Search over strain along [1-100] under uniaxial stress for a target uniaxial stress in HfTaAl3C4 (P-6m2)

The target is a uniaxial stress of -5.61 GPa for HfTaAl3C4 (P-6m2), with a tolerance of 0.60 GPa. We vary the strain along [1-100] under uniaxial stress and compute each setting with PBEsol in the unnamed code. We restrict the calculations to the settings -1.6, -0.8, +0.8 and +1.6 %, since the setup admits no others.

We begin with a run at -0.8 %. It gives -2.77 GPa. The current value is too high. Since more stretching needs more tensile stress, the search moves to -1.6 %, which gives -5.58 GPa. This lies within the tolerance, and the search ends after two runs.